Calculations with PBEsol in VASP are used to locate the pressure at which the volume per atom of BP (zinc blende) reaches 11.416 Å³ to within 0.020 Å³. Runs are limited to 0, 2, 4, 6 and 8 GPa, and no intermediate settings are available.

A first calculation is made at 0 GPa and gives 11.552 Å³.

Physically, pressure lowers the volume per atom. As the value so far is too high, the next run was made with 2 GPa, which yields 11.419 Å³.

With this, the target of 11.416 Å³ is met within the tolerance, and the search stops here.